I want to find which of the 11 crystals that contain selenium reaches a density of 4.30 g/cm³, within 0.10 g/cm³. To answer this I calculate one candidate at a time with MACE-MPA-0 in MACE 0.3.16. For each candidate I already have the mean atomic mass:

| candidate | mean atomic mass (u) |
|---|---|
| BeCd4Te3Se2 (Cm) | 100 |
| MgZnCd2Se2S2 (P3m1) | 67 |
| Cd7Se2S5 (R3m) | 79 |
| Pb5Te2SeS2 (I4mm) | 143 |
| CaSnSe2 (R-3m) | 79 |
| CsErSe4 (P4/nbm) | 103 |
| Ga2SiSe (I-42d) | 62 |
| Hf3Nb2Se10 (I4/mmm) | 101 |
| RhIr3Sb4Se4 (R3) | 124 |
| ZnAlGaSe4 (I-4) | 68 |
| ZnHgSeS (P3m1) | 94 |

Earlier results for crystals that contain selenium show that those with a higher mean atomic mass mostly have a higher density. I used this to guide the choice. The first calculation, for Pb5Te2SeS2, gives a density of 7.51 g/cm³. Above the target, so next comes BeCd4Te3Se2, whose mean atomic mass is lower at 100 u. It gives 5.38 g/cm³. That is too high, so the next candidate should have a lower mean atomic mass. I chose Cd7Se2S5, whose mean atomic mass is 79 u. It gives 4.79 g/cm³. A straight line through the last two points gives a target mean atomic mass of roughly 62 u. Among those left, Ga2SiSe is closest at 62 u, and its result is 4.34 g/cm³. The result meets the target value 4.30 g/cm³, so this is the crystal I was looking for.